### BeGa2O4 (P2_1/m): choice of share of Ga replaced by Al for a target transverse speed of sound

At what share of Ga replaced by Al does the transverse speed of sound of BeGa2O4 (P2_1/m) reach 4.895 km/s, within 0.060 km/s? Calculations with MACE-MPA-0 in MACE 0.3.16 answer this. Runs are available only at 25, 50, 75 and 100 %.

The first calculation is done at 50 %. It gives 4.043 km/s. The value is below the target. A second run at 25 % is needed to find the direction. It gives 3.739 km/s. The value moved away from the target. The search turns to 75 %, on the other side. The result is 4.423 km/s. The last change moved the value the right way. Going further, to 100 %, gives 4.894 km/s. This is within the tolerance of the target. The search ends.